Target: an ionisation energy of 5.7 eV, within 0.1 eV. Candidates: 10 films with (10-10) faces. Method: PBEsol in GPAW, one candidate per run.

The table lists the band gap for each candidate, taken from earlier calculations.

| candidate | crystal structure | film | band gap (eV) |
|---|---|---|---|
| Ca2PbF6(10-10) | P-3m1 | 10.3 Å | 4.62 |
| BeS(10-10) | wurtzite | 14.8 Å | 3.33 |
| HgSe(10-10) | P3_121 | 13.5 Å | 0.90 |
| BaSr2O3(10-10) | P-3m1 | 9.6 Å | 0.56 |
| AlP(10-10) | wurtzite | 10.0 Å | 1.74 |
| Li3P(10-10) | P6_3/mmc | 7.3 Å | 0.47 |
| Ge(10-10) | R-3 | 3.6 Å, H-capped | 2.23 |
| GaSb(10-10) | wurtzite | 14.9 Å | 0.40 |
| HgTe(10-10) | wurtzite | 16.0 Å | 0.23 |
| Cs2ScCoBr6(10-10) | P-3m1 | 19.7 Å | 0.83 |

Earlier results for films with (10-10) faces show that a larger band gap mostly goes with a higher ionisation energy. This guides the choice.

First calculated is Ca2PbF6(10-10): 6.7 eV.

Since the result lies above the target, BeS(10-10) comes next, with a smaller band gap of 3.33 eV. Its value is 6.3 eV.

Linear estimate: a band gap of about 1.40 eV. Nearest remaining candidate: AlP(10-10), at 1.74 eV, giving 5.7 eV.

That matches the target of 5.7 eV, so this is the crystal sought. The search ends after three runs.